**The minimum direct gap of MgH2 (rutile) and the pressure needed to hit the target**

I wanted to find the pressure at which MgH2 (rutile) has a minimum direct gap of 5.023 eV (tolerance 0.020 eV), so I ran SIESTA with vdW-DF-C09 at several settings. Runs are possible only at 0, 4, 8 and 16 GPa.

I started at 0 GPa and got 4.542 eV.

The value from my first run was too low, and that run had used the last setting available in that direction. That left one side only, so I tried 4 GPa and got 4.744 eV.

Following a straight line through the last two results, I expected the target near 9.5 GPa. So I tried 8 GPa, the nearest setting, and got 4.894 eV.

The last step went the right way but not far enough, so I went on to 16 GPa. It gave 5.036 eV.

Close enough to the target, so I stopped here.

From an interpolation between the runs, I'd put the point of exactly 5.023 eV at roughly 15.27 GPa.

The table below collects the runs described above, in the order in which I made them.

| pressure (GPa) | minimum direct gap (eV) |
|---|---|
| 0 | 4.542 |
| 4 | 4.744 |
| 8 | 4.894 |
| 16 | 5.036 |